The pressure is varied until the calculated band gap of GaAs (zinc blende) comes within 0.04 eV of 1.47 eV. All runs use G0W0@PBE in ABINIT. Before these calculations, the structures had been relaxed with PBEsol. Runs are restricted to the settings 0, 2, 4 and 8 GPa.

A first calculation at 0 GPa gives a value of 1.00 eV. The value from the first run was too low, and that run already used an extreme setting. So the search can only go one way. 2 GPa comes next and gives 1.23 eV. Drawing a straight line through the two latest results gives about 4.1 GPa for the target. The run is made at 4 GPa, the nearest available setting, and yields 1.46 eV. This satisfies the tolerance. In total the search comprised three runs.